### Search over pressure for the minimum direct gap of Cs2LiSbI6 (Fm-3m)

Which pressure brings the minimum direct gap of Cs2LiSbI6 (Fm-3m) to 2.21 eV, within 0.01 eV? PW91 calculations in GPAW 26.7.0 are made at several settings to find out. Geometries were taken from a prior relaxation with PBEsol. Runs are available only at 0, 1.5, 3 and 6 GPa.

At 0 GPa, the first result is 2.17 eV. The starting setting lay at the limit of the range, and its value was below the target. All remaining candidates lay on one side of it. 1.5 GPa was tried next and gave 2.21 eV. The value is close enough to the target, so no further run is needed. The search took two runs.